Among 10 crystals of space group R3, the aim was to find one with a Debye temperature of 197 K within 10 K. The Debye temperature was calculated for one candidate at a time with MACE-MPA-0 in MACE. The table below gives the mean nearest-neighbour distance for each candidate, as obtained in previous calculations.

```
candidate   mean nearest-neighbour distance (Å)
ZnCd5Se4S2                                 2.54
Ga3InO6                                    1.97
Pt3RuSi3Ge                                 2.51
LuAlGa2O6                                  1.95
LuScO3                                     2.10
Pd4SeS7                                    2.22
MnSnS3                                     2.53
Pd3PtSi4                                   2.49
ZnSn2PbO6                                  2.13
LuScAl2O6                                  1.95
```

The choice was guided by earlier results for crystals of space group R3, in which a larger mean nearest-neighbour distance mostly went with a lower Debye temperature.

For LuScO3, the first crystal calculated, the result was 485 K.

The value was above the target. A crystal with a larger mean nearest-neighbour distance, ZnCd5Se4S2 at 2.54 Å, was calculated next and yielded 195 K.

This crystal met the requirement, and the search ended after two runs.